For LaRu4P12 (Im-3), the biaxial strain in the (111) plane that gives a volume per atom of 15.10 Å³ within 0.03 Å³ is determined with PET-OMAD-S, using UPET 0.3.1. No settings other than -2.4, -1.6, -0.8 and 0 % can be used for runs.

The initial calculation is performed at 0 % and yields 15.26 Å³. Because stretching a crystal usually gives it more volume, and the value so far is too high, the search was moved to −1.6 %. A value of 14.92 Å³ was found. From a straight line through the two most recent results, the target is expected near −0.75 %. At −0.8 %, the closest available setting, 15.09 Å³ is obtained. This lies within the tolerance of the target, and the search is stopped here.